**On the choice of share of S replaced by Se for a specified mean nearest-neighbour distance in PbS (rock salt)**

The target is a mean nearest-neighbour distance of 2.94 Å for PbS (rock salt), with a tolerance of 0.01 Å. The share of S replaced by Se is varied between runs, each calculated with LDA in GPAW 26.7.0. At settings other than 0, 25, 50, 75 and 100 %, no runs could be done.

At 50 %, the first calculation yields 2.97 Å. As the value is too high and its dependence on the setting is not yet known, a second calculation is performed at 0 %. It yields 2.92 Å.

A straight line fitted through the two latest points meets the target near 20 %. The closest setting available, 25 %, yields 2.94 Å. The deviation from the target is now within the tolerance, and the search is concluded.

Each of the runs discussed above appears in the table below, in order of execution.

| share replaced (%) | mean nearest-neighbour distance (Å) |
|---|---|
| 50 | 2.97 |
| 0 | 2.92 |
| 25 | 2.94 |